Finding the strain along [1-100] under uniaxial stress at which InGe2SbTe5 (P3m1) reaches a target uniaxial stress

The uniaxial stress of InGe2SbTe5 (P3m1) is to reach -0.59 GPa, within 0.08 GPa, by a suitable choice of strain along [1-100] under uniaxial stress. Calculations with r2SCAN+rVV10 in the unnamed code find it. The available settings are limited to -1.6, -0.8, +0.8 and +1.6 %.

The first run, at -0.8 %, gives -0.41 GPa. Because more stretching needs more tensile stress, a result that is too high calls for -1.6 % next. It gives -0.80 GPa. Result: no setting found. The neighbours -1.6 % and -0.8 % bracket -0.59 GPa, both outside the tolerance, and -0.8 % comes closer, at -0.41 GPa. Interpolating linearly, -0.59 GPa would be reached at about -1.17 %.